**Selecting a crystal with a prescribed effective electron mass from crystals that contain zirconium**

The search covers 11 crystals that contain zirconium and seeks an effective electron mass of 1.01 mₑ, within 0.02 mₑ. The effective electron mass of each candidate is calculated separately with rev-vdW-DF2 in CP2K 2026.2. The table below lists the band gap of every candidate, taken from earlier calculations.

| candidate | structure | band gap (eV) |
|---|---|---|
| SrZrO3 | Pnma | 3.688 |
| ZrPtS4 | P2/m | 0.589 |
| LaZrNO2 | I2_12_12_1 | 2.171 |
| ZrPtSe2S2 | P2/m | 0.382 |
| Zr2PtSnS8 | C2/m | 0.395 |
| ZrHf2S6 | P-3m1 | 0.795 |
| Zr3Hf2Se3S7 | P3m1 | 0.387 |
| Zr3HfO8 | Amm2 | 4.087 |
| ZrSi5N8 | I-4 | 3.282 |
| ZrSiGe4N8 | C2/m | 0.635 |
| ZrWO5 | Pm | 0.738 |

Earlier results for crystals that contain zirconium show that those with a larger band gap mostly have a larger effective electron mass. This guides the choice of candidates.

For Zr3Hf2Se3S7, the first candidate, the calculation gives 0.60 mₑ.

Because the result is too low, ZrSi5N8 is calculated next. Its band gap of 3.282 eV is larger, and it yields 1.01 mₑ.

This crystal matches the target 1.01 mₑ, so the search stops here after two runs.